This section determines the strain along [010] under uniaxial stress at which ZrV3O8 (C2/m) has a mean nearest-neighbour distance of 1.923 Å, to within 0.001 Å, using PBEsol calculations in VASP 6.6.1. I could run the calculations only at the following settings: -3, -2, -1 and 0 %.

The starting point was -1 %, where the value came out as 1.919 Å.

It is known that stretching a crystal usually moves its atoms apart. Because the current value was too low, this pointed to 0 % as the next setting, and the run there gave 1.923 Å. This falls within the tolerance, and the search was complete.